My goal was a density of 5.13 g/cm³ for Al2In4SbAs5 (Cm), within 0.01 g/cm³, by adjusting the biaxial strain in the (100) plane. I did the calculations in CP2K 2026.2 at the PBEsol level. Runs are possible only at -2, -1, 0, +1 and +2 %.

At 0 %, the first result was 5.00 g/cm³.

The last result was too low, and since stretching a crystal usually lowers its density, −1 % was the sensible next setting. That run gave 5.07 g/cm³.

From a linear estimate based on the last two results, the target should lie near −1.9 %. I ran the closest available setting, −2 %, and got 5.13 g/cm³.

That falls within the tolerance, so I did not need further runs. It took three runs in all.